We want a crystal with a net spin moment per atom of 0.38 μB, within 0.05 μB, from a list of 9 crystals that contain chlorine. Method: optB88-vdW, program: SIESTA, one candidate per run. Each candidate's volume per atom is known from previous calculations and listed below.

| candidate | structure | volume per atom (Å³) |
|---|---|---|
| FeCl3 | R-3 | 23.101 |
| CrCl2 | Pnn2 | 22.051 |
| RbNiCl3 | P6_3/mmc | 24.155 |
| CuCl2 | R-3m | 20.066 |
| CoCl2 | CdI2 type | 20.388 |
| FeClO | Pmmn | 16.266 |
| Ti2I3Cl3 | Pm | 30.361 |
| CoCl2 | R-3m | 20.505 |
| Ti2IBr2Cl3 | Pm | 27.431 |

In earlier results for crystals that contain chlorine, those with a larger volume per atom mostly showed a smaller net spin moment per atom. So we lean on the volume per atom when choosing.

1. First candidate: Ti2IBr2Cl3, with a net spin moment per atom of 0.00 μB.
2. Too low, so we chose RbNiCl3, with a smaller volume per atom of 24.155 Å³. It gives 0.40 μB.

This one fits 0.38 μB within the tolerance, so the search ends here after two runs.